To find the strain along [010] under uniaxial stress at which the transverse strain of ZrAlCu (Imma) comes to -0.51 %, give or take 0.10 %, I did a series of EAM runs in LAMMPS 22 Jul 2025. The only settings available for runs are -3, -1.5, +1.5 and +3 %.

First run: -3 %, result 1.13 %. The result so far is too high. Since a crystal that is stretched in one direction usually shrinks across it, I moved to -1.5 %, which gives 0.55 %.

A straight line through the last two runs reaches the target at about +1.2 %. The nearest setting available is +1.5 %, which gives -0.55 %. That is close enough to -0.51 %, so I ended the search here.